How the strain along [001] under uniaxial stress can be chosen to give HfPt8Mo (P-1) a required uniaxial stress

In this example we ask at which strain along [001] under uniaxial stress the uniaxial stress of HfPt8Mo (P-1) reaches 2.9 GPa, within 0.6 GPa. We answer the question with calculations using PET-MAD-S 1.6 in UPET. The available settings are limited to -2.4, -1.2, +1.2 and +2.4 %, and the answer must be sought among these.

We begin at −1.2 % and obtain −3.2 GPa.

The value so far is too low. We know that more stretching needs more tensile stress, so the next setting to try is +2.4 %. It gives 5.2 GPa.

The last two runs define a straight line, which crosses the target at approximately +1.4 %. At the nearest available setting, +1.2 %, we obtain 2.6 GPa.

The result meets the target of 2.9 GPa within the tolerance, and no further runs are needed.